Task: among 14 crystals that contain cadmium, find one with a band gap of 2.371 eV ± 0.090 eV. Each candidate is calculated separately with PBE in GPAW 26.7.0. Relaxation of the structures had been done earlier, with PBEsol. The mean atomic mass of each candidate is already known:

```
candidate     structure  mean atomic mass (u)
ZnAl4CdO8         F-43m                  29.6
Cd2PCl             P3m1                  72.8
SrCd2As2          P-3m1                  92.5
MgZn2Cd2O5           Cm                  46.0
CeIn3Cd2Rh        P-4m2                 116.0
Mg2Cd2HgSe4S         Pm                  82.2
SrHfCd4Sb4         P2/m                 120.3
MnIn2CdCl6           R3                  61.0
MgCdSe2            Aem2                  73.7
V2ZnCdO7             C2                  35.6
Zn2Cd2Te2SeS       P3m1                  90.2
Mg3CdO4           Pm-3m                  31.2
CdCu3S4            Amm2                  53.9
Al2Cd4AgIr          R3m                 100.5
```

Earlier results for crystals that contain cadmium show that those with a higher mean atomic mass mostly have a smaller band gap. This guides the choice of candidates.

The first candidate is CdCu3S4, with a band gap of 0.000 eV.

Since that is too low, ZnAl4CdO8, with a lower mean atomic mass of 29.6 u, is next. Result: 3.272 eV.

From the last two results, a linear estimate puts the target near a mean atomic mass of 36.3 u. The next candidate is therefore V2ZnCdO7, with 35.6 u. It gives 2.350 eV.

It meets the target 2.371 eV, and the search ends with this crystal.